**Search over biaxial strain in the (0001) plane for a wanted density of Mn2NiAuSb2 (R3m)**

The question was at which biaxial strain in the (0001) plane the density of Mn2NiAuSb2 (R3m) reaches 8.44 g/cm³, within 0.01 g/cm³. It was answered by calculations with PBE in VASP 6.6.1. No runs can be made at settings other than -1, -0.5, 0, +0.5 and +1 %.

A value of 8.63 g/cm³ was obtained from the first run, at -1 %. It is known that stretching a crystal usually lowers its density. With the current value too high, the search was therefore moved to -0.5 %, where 8.58 g/cm³ was found.

A linear estimate from the last two runs puts the target at about +0.90 %, so the nearest setting available, +1 %, was used next. It gave 8.44 g/cm³. The tolerance is met by this value, so the search was concluded.